# Search among crystals that contain aluminium for a specified band gap

A crystal with a band gap of 4.9 eV, within 0.2 eV, was searched for among 11 crystals that contain aluminium. To this end, the band gap was computed with GPAW 26.7.0, using HSE06@PBE, for one candidate at a time. Prior to these calculations, all structures were relaxed at the PBEsol level. For each candidate, the mean atomic mass is already known and is given in the table below.

| candidate | structure | mean atomic mass (u) |
|---|---|---|
| Al3BSb4 | P-4m2 | 72.3 |
| Al4GaBi3O12 | R3 | 49.8 |
| AlInS3 | R32 | 47.6 |
| AlGa2InAs3P | Pm | 67.1 |
| AlB2As3 | Imm2 | 45.6 |
| Al3InN4 | Pmmm | 31.5 |
| Al2InP3 | I-4m2 | 43.6 |
| Al2Ga2GeO8 | C2/m | 30.3 |
| BaHfAl2O6 | R32 | 46.6 |
| Al7Te10 | R32 | 86.2 |
| Al2BSb2As | Cm | 63.9 |

Earlier results for crystals that contain aluminium show that those with a higher mean atomic mass mostly have a smaller band gap. This trend was used to guide the choice of candidates.

1. The search was started with AlGa2InAs3P, giving 1.5 eV.
2. This result is too low, so a crystal with a lower mean atomic mass was chosen next: Al2Ga2GeO8, whose mean atomic mass is 30.3 u. It gave 4.9 eV.

Agreement within the tolerance was thereby obtained, and the search among the crystals was ended after two runs.